# Search among crystals of space group R-3m for a target minimum direct gap

Which of 9 crystals of space group R-3m has a minimum direct gap of 2.68 eV, within 0.09 eV? The minimum direct gap is calculated with rev-vdW-DF2 in CP2K 2026.2, one candidate at a time.

The table gives the mean nearest-neighbour distance of every candidate from earlier calculations.

| candidate | mean nearest-neighbour distance (Å) |
|---|---|
| LuTlS2 | 2.8205 |
| SrHfN2 | 2.3477 |
| AlIn3N4 | 2.2583 |
| Pb5Te2Se3 | 3.1822 |
| LaCuO2 | 1.9837 |
| SrZrN2 | 2.3770 |
| Sb2S3 | 2.7550 |
| SrCN2 | 1.5940 |
| Cs4HgP2 | 3.1068 |

The choice is guided by earlier results for crystals of space group R-3m: a larger mean nearest-neighbour distance usually comes with a smaller minimum direct gap.

Starting with AlIn3N4 gives a minimum direct gap of 0.56 eV. The value falls short of the target, so the next candidate has a smaller mean nearest-neighbour distance. SrCN2, at 1.5940 Å, gives 3.95 eV. The last two results, joined by a straight line, suggest a mean nearest-neighbour distance of about 1.8429 Å. The nearest candidate still available is LaCuO2 at 1.9837 Å. It gives 2.66 eV. The result is within the tolerance. This crystal is the one sought, found after three runs.